The density of Ti2N (I4_1/amd) as a function of biaxial strain in the (001) plane

At which biaxial strain in the (001) plane does the density of Ti2N (I4_1/amd) come to 4.83 g/cm³, within 0.02 g/cm³? We answer this with calculations using PBEsol in the unnamed plane-wave code. Only the settings -3, -1.5, 0, +1.5 and +3 % were available for the calculations.

At 0 %, the first calculation gives 4.93 g/cm³.

The value so far is too high. Since stretching a crystal usually lowers its density, the next setting should lie on the side that corrects this, so we try +1.5 %, which gives 4.83 g/cm³. The result is within the tolerance, so the search is complete after two runs in total.